### Finding the biaxial strain in the (001) plane that gives Ge2SnO6 (C2) a wanted in-plane stress

Using PBE in SIESTA, the in-plane stress of Ge2SnO6 (C2) is calculated at several values of the biaxial strain in the (001) plane until it comes to -0.65 GPa, within 0.10 GPa. Possible runs are restricted to the settings -2.4, -1.2, +1.2 and +2.4 %.

The first run, at -2.4 %, gives -1.32 GPa.

Current value: too low. Because more stretching needs more tensile stress, the search moves toward -1.2 %. Result: -0.66 GPa.

The result falls within the tolerance. No further runs are needed.